For 13 crystals that contain calcium, the task is to find one whose maximum zone-centre phonon frequency without LO shift equals 652.8 cm⁻¹ within 30.0 cm⁻¹, by calculating the maximum zone-centre phonon frequency without LO shift of single candidates in VASP with r2SCAN.

For each candidate, the mean nearest-neighbour distance has been obtained in earlier calculations. These values are listed here.

| candidate | mean nearest-neighbour distance (Å) |
|---|---|
| CaWO3 (cubic perovskite) | 2.14 |
| CaAlGe (P-6m2) | 2.73 |
| Ca3BiCl3 (Pm-3m) | 3.00 |
| CaMoO4 (I4_1/a) | 1.89 |
| Ca6GeO8 (Fm-3m) | 2.18 |
| Ba2CaWO6 (Fm-3m) | 2.18 |
| CaHfN2 (R-3m) | 2.29 |
| CaClF (P4/nmm) | 2.55 |
| CaZrN2 (R-3m) | 2.32 |
| Ca6SiBiN2 (Fm-3m) | 2.62 |
| CaAuAs (P6_3/mmc) | 2.78 |
| CaN2 (I4/mmm) | 1.62 |
| Ca3SnO (Pm-3m) | 2.61 |

In earlier results for crystals that contain calcium, the mean nearest-neighbour distance and the maximum zone-centre phonon frequency without LO shift mostly move in opposite directions: a larger mean nearest-neighbour distance goes with a lower maximum zone-centre phonon frequency without LO shift. This trend is used in selecting the next candidate.

A first calculation for CaClF gave a maximum zone-centre phonon frequency without LO shift of 350.8 cm⁻¹. To bring the value up, the next pick had a smaller mean nearest-neighbour distance. It was CaHfN2, whose mean nearest-neighbour distance was 2.29 Å, and the result was 637.2 cm⁻¹. This is within the tolerance of the target, so this crystal is the one sought, and the search was ended after two runs.